Finding a crystal with a required volume per atom among crystals that contain selenium

In this example we ask which of 11 crystals that contain selenium has a volume per atom of 27.743 Å³, within 0.200 Å³. The volume per atom is calculated for one candidate at a time, using r2SCAN+rVV10 in VASP 6.6.1. We already know the mean atomic mass of all candidates. It is listed below.

```
candidate   structure  mean atomic mass (u)
SiSeS            P3m1                  46.4
ScGe2SbSe5       P3m1                  78.5
PtSnSe4          C2/m                 104.9
GeSeS              Pm                  61.2
GaIn3Se2S2       P3m1                  79.5
SnSeS              Pm                  76.6
Mg3CdSeS3         R3m                  45.1
ZrTiSe4          P2/m                  75.8
Pb2SeS           P4mm                 131.4
SnPbSeS          Amm2                 109.2
Mo4Te7Se         P3m1                 113.0
```

Among crystals that contain selenium, a higher mean atomic mass has mostly gone together with a larger volume per atom in earlier results. This helps us decide which candidate to try next.

Our starting candidate is ZrTiSe4, whose volume per atom is found to be 23.930 Å³.

Because this is too low, the next run is for Pb2SeS, a crystal with a higher mean atomic mass (131.4 u). It yields 27.756 Å³.

This is the crystal we were looking for, and the search ends here after two runs.